### Tuning the mean nearest-neighbour distance of Zr2Hf2C3N (R3m) by strain along [0001] under uniaxial stress

The task is to locate the strain along [0001] under uniaxial stress at which Zr2Hf2C3N (R3m) reaches a mean nearest-neighbour distance of 2.3040 Å, with a tolerance of 0.0004 Å. Calculations were done with MACE-MPA-0 in MACE 0.3.16. Only the following settings can be checked: 0, +1, +2 and +3 %.

First, at 0 %: 2.2978 Å.

So far the value is too low, and stretching a crystal usually moves its atoms apart. On that basis +1 % is next. Outcome: 2.3009 Å.

From the last two points, a linear estimate places the target at about +2.0 %. The run at +2 %, the closest setting, returns 2.3038 Å.

This lies within tolerance of the target of 2.3040 Å, and the search ends after three runs.